Screening crystals of three elements for a target minimum direct gap

We searched among 12 crystals of three elements for one with a minimum direct gap of 4.1 eV, within 0.1 eV, calculating the minimum direct gap with PBEsol in SIESTA for one candidate at a time. The geometries underlying these results were relaxed with r2SCAN in a preceding step. The known values of the mean atomic mass for the candidates are collected in the following table.

| candidate | structure | mean atomic mass (u) |
|---|---|---|
| Sc5Al3N8 | P-6m2 | 26.11 |
| Sc2AlN3 | I4/mmm | 26.49 |
| GaIn3P4 | Cm | 67.26 |
| ZrHf2O6 | Immm | 60.47 |
| Al5GaSb6 | P-4m2 | 77.93 |
| Pb4SeS3 | Pmmm | 125.49 |
| AlB2N3 | P3m1 | 15.10 |
| Mg4ZnO5 | I4/mmm | 24.26 |
| AlIn3O6 | R3 | 46.74 |
| Mg2Cd3Te5 | R3m | 102.38 |
| Ti2Si3C5 | R3m | 24.00 |
| Ga3B2As5 | R3m | 60.54 |

Among crystals of three elements, earlier results indicate that a higher mean atomic mass is mostly accompanied by a smaller minimum direct gap. This relation was used to select the next candidate.

The initial calculation, for GaIn3P4, gives 0.7 eV. As the value lies below the target, the search continued with AlB2N3, which has a lower mean atomic mass of 15.10 u and gives 4.2 eV. This crystal is therefore the one sought, and the search ended after two runs.